HSE03 calculations in VASP 6.6.1, one candidate at a time, are used to find which of 8 crystals that contain germanium has a band gap of 0.939 eV to within 0.200 eV. All geometries come from a prior relaxation with PBEsol.

Already available for all candidates is the mean atomic mass:

| candidate | mean atomic mass (u) |
|---|---|
| Si2GeN4 (spinel) | 26 |
| ZnCu2GeSe4 (I-42m) | 73 |
| Si3Ge2 (R-3m) | 46 |
| Si5Ge (P3m1) | 36 |
| TiGeO4 (P-3m1) | 31 |
| SiGeN2O (P2_1) | 29 |
| SiGe7 (P3m1) | 67 |
| GeSnO4 (P2_1/c) | 43 |

Earlier results for crystals that contain germanium show that those with a higher mean atomic mass mostly have a smaller band gap. This guides the choice of the next candidate.

First candidate: TiGeO4, band gap 4.359 eV. Too high. SiGe7, whose mean atomic mass is 67 u, is higher in mean atomic mass and gives 0.566 eV. Too low, so a crystal with a lower mean atomic mass is next: Si3Ge2 (mean atomic mass 46 u). It gives 0.948 eV. This crystal meets the target within the tolerance. The search stops here.